The volume per atom of Bi5Sb3 (R3m) should come to 35.910 Å³, within 0.020 Å³. Runs with PBE in CP2K search for the strain along [11-20] under uniaxial stress that gives it. The only available settings are -1.6, -0.8, 0, +0.8 and +1.6 %.

The first run, at 0 %, gives 35.768 Å³.

Stretching a crystal usually gives it more volume. With the current value too low, the next setting is +1.6 %, which yields 35.923 Å³.

The result is within tolerance, which ends the search after two runs.

Interpolation between the runs puts exactly 35.910 Å³ at about +1.466 %.